### Finding the biaxial strain in the (001) plane at which PdPt (P4/mmm) reaches a wanted volume per atom

I search for the biaxial strain in the (001) plane at which the volume per atom of PdPt (P4/mmm) comes to 14.674 Å³, accepting a deviation of 0.005 Å³. Each run is an EAM calculation in LAMMPS. I can only carry out calculations at -1.5, -1, -0.5 and 0 % and at no other setting.

The first run, at −1.5 %, gives 14.642 Å³. With the value too low, I use the fact that stretching a crystal usually gives it more volume and pick −1 % next. This gives 14.674 Å³. This satisfies the tolerance, so no further run is needed.